This section determines the share of Se replaced by P that brings the lattice parameter a of ZnCd4Se5 (I-4m2) to 4.1951 Å within 0.0050 Å. The calculations use r2SCAN in VASP. The calculations cover only the settings 0, 4, 10 and 20 %.

We begin at 20 % and obtain 4.1616 Å. An extreme setting starts the search, and its result falls short of the target. This leaves candidates on one side only. Among them, 4 % comes next and gives 4.2397 Å. A straight line through the two latest runs meets the target near 13.1 %. The closest setting on offer is 10 %. It returns 4.1924 Å. With this value inside the tolerance, the search stops. It takes three runs in all.